The aim here is to find the pressure that gives ScPb2SbO6 (P4/mmm) a density of 8.509 g/cm³ within 0.020 g/cm³. All calculations were done with CHGNet 0.3.0 in the chgnet package. Only 0, 2, 4, 6 and 8 GPa can be used as settings.

I started at 0 GPa, which gives 8.145 g/cm³.

At this point the result was too low. It is known that pressure raises the density, so the next run used 4 GPa and gave 8.351 g/cm³.

Drawing a straight line through the two most recent results puts the target at roughly 7.1 GPa. The nearest setting I can use is 8 GPa. It gives 8.546 g/cm³.

Because the results at 4 GPa and 8 GPa lie on either side of the target, I tried 6 GPa next. This gives 8.448 g/cm³.

No available setting meets the tolerance. The target of 8.509 g/cm³ lies between the results for 6 GPa and 8 GPa, which are neighbouring settings, but neither is close enough. The closer of the two is 8 GPa, with 8.546 g/cm³. A straight line between the two results reaches the target at about 7.2 GPa.

Below, each run mentioned in the text appears in the order in which I performed it.

| pressure (GPa) | density (g/cm³) |
|---|---|
| 0 | 8.145 |
| 4 | 8.351 |
| 8 | 8.546 |
| 6 | 8.448 |